Pressure as a control on the lattice parameter a of KAg2PS4 (I-42m)

Which pressure gives KAg2PS4 (I-42m) a lattice parameter a of 6.524 Å, within 0.004 Å? We answer this with PBEsol+D3 calculations in SIESTA. The answer has to come from a fixed set of settings, because runs are possible only at 0, 2, 4 and 6 GPa.

Our first setting is 4 GPa. It gives 6.544 Å. The value so far is too high. Since pressure usually shortens the lattice parameters, we move to 6 GPa, which gives 6.523 Å. That value lies close enough to the target, 6.524 Å, and we stop after two runs.